Using PBE in CP2K, I calculated the density of states near the Fermi level for one candidate at a time, to find which of 11 films with (110) faces that contain platinum reaches 1.3 states/eV per atom within 0.1 states/eV per atom.

The following table gives the mean nearest-neighbour distance of the candidates, taken from earlier calculations.

| candidate | crystal structure | film | mean nearest-neighbour distance (Å) |
|---|---|---|---|
| NiPtSi(110) | I-4m2 | 9.8 Å | 2.37 |
| NbPt2(110) | Immm | 9.1 Å | 2.70 |
| NiPtRu2(110) | P4mm | 7.6 Å | 2.54 |
| Zr4CuAgPt2(110) | – | 9 Å, Ag at the surface | 2.81 |
| Sc2ZnPt(110) | Heusler | 9.3 Å | 2.74 |
| NiPtSi2(110) | P4mm | 9.2 Å | 2.37 |
| LiZr4CuPt2(110) | – | 9 Å, Li at the surface | 2.86 |
| LaPtGe(110) | I4_1md | 7.6 Å | 2.69 |
| NiPtSiGe(110) | P4mm | 4.7 Å | 2.45 |
| Pt2W5Si5Ge3(110) | – | 12 Å, Pt at the surface | 2.61 |
| Zr4CuAuPt2(110) | – | 9 Å, Au at the surface | 2.82 |

The search was guided by a trend seen in earlier results for films with (110) faces that contain platinum, namely that a larger mean nearest-neighbour distance mostly comes with a higher density of states near the Fermi level.

1. The search began with Zr4CuAuPt2(110), which gave 0.9 states/eV per atom.
2. This value is too low. A larger mean nearest-neighbour distance was called for, so I chose LiZr4CuPt2(110), at 2.86 Å, which gave 1.3 states/eV per atom.

This is the crystal sought. The search took two runs in total.